This section asks what strain along [0001] under uniaxial stress brings the volume per atom of AlCuO2 (R-3m) to 9.798 Å³. A tolerance of 0.010 Å³ applies, and the calculations use r2SCAN in VASP 6.6.1. Calculations are available only at -2, -1, 0, +1 and +2 %.

A first run at 0 % gives 9.900 Å³. The value so far is too high. It is known that stretching a crystal usually gives it more volume. The next run therefore uses -1 %, which gives 9.848 Å³. A linear estimate from the last two results points to about -2.0 %. The closest setting that can be used is -2 %. It yields 9.802 Å³. This result is within the tolerance. No further run is needed.

The following table summarizes every run in chronological order.

| strain (%) | volume per atom (Å³) |
|---|---|
| 0 | 9.900 |
| -1 | 9.848 |
| -2 | 9.802 |